The question is at which pressure the mean nearest-neighbour distance of Sb (R-3m) reaches 2.9185 Å, within 0.0010 Å. I answered it with PET-OMAD-S calculations in UPET 0.3.1. The settings available are 0, 1, 2, 3 and 4 GPa. No other values can be run.

The first run, at 0 GPa, gives 2.9266 Å.

At this point the result is too high. The physics helps here: pressure usually brings the atoms closer together. So 1 GPa is the sensible next step, and it returns 2.9191 Å.

The result is within the tolerance around the target, which ends the search after two runs.